## Biaxial strain in the (10-10) plane needed for NiPd (WC type) to reach a target density

For NiPd (WC type), the biaxial strain in the (10-10) plane was sought at which the density equalled 10.21 g/cm³ to within 0.02 g/cm³. All runs used MEAM in LAMMPS 22 Jul 2025. Runs were possible only at -1.5, -0.75, 0, +0.75 and +1.5 %.

A first calculation at +0.75 % returned 10.29 g/cm³. Because stretching a crystal usually lowers its density, and because the value so far was too high, the search continued with +1.5 %. This run gave 10.21 g/cm³. That value lay within the tolerance, and the search was closed.